This search looks for the biaxial strain in the (001) plane that brings the maximum zone-centre phonon frequency without LO shift of GaInTe2 (I222) to 200.39 cm⁻¹. A deviation of up to 0.40 cm⁻¹ is accepted. All runs use PBE in the unnamed plane-wave code. The set of possible settings was limited to -4.5, -3, -1.5 and 0 %.

We begin at 0 %. The result is 195.22 cm⁻¹. Since the first setting lies at one end of the range, a result that is too low leaves only one side open. The search moves to -3 %. This run gives 200.57 cm⁻¹. This is close enough to the target value of 200.39 cm⁻¹. The search therefore ends.